**Picking a crystal from crystals of space group P3m1 that contain phosphorus by its shear modulus**

Among 11 crystals of space group P3m1 that contain phosphorus, we look for one with a shear modulus of 110.4 GPa, to within 4.0 GPa. Calculations use PET-OMat-S in UPET, one candidate per run. The candidates and their formation energy, as found in earlier calculations, are these:

```
candidate,formation energy (eV/atom)
Ga4In2As3P3,-0.28
TiTaMoP3,-0.88
GaIn5P6,-0.24
AlGaBiP,-0.13
In8P3N5,0.07
Ga3AsPN,-0.17
AlIn7Sb5P3,-0.11
Ta2NbMoP4,-0.86
GaIn2SbP2,-0.14
AlGa5As2P4,-0.26
Al2AsP,-0.55
```

We choose candidates with one rule in mind: in earlier results for crystals of space group P3m1 that contain phosphorus, those with a higher formation energy mostly had a lower shear modulus. First up is Al2AsP, which gives 43.2 GPa. Because the result is too low, TiTaMoP3 is calculated next. Its formation energy of -0.88 eV/atom is lower, and it yields 109.2 GPa. The result is close enough to 110.4 GPa, so we have found the crystal we were after.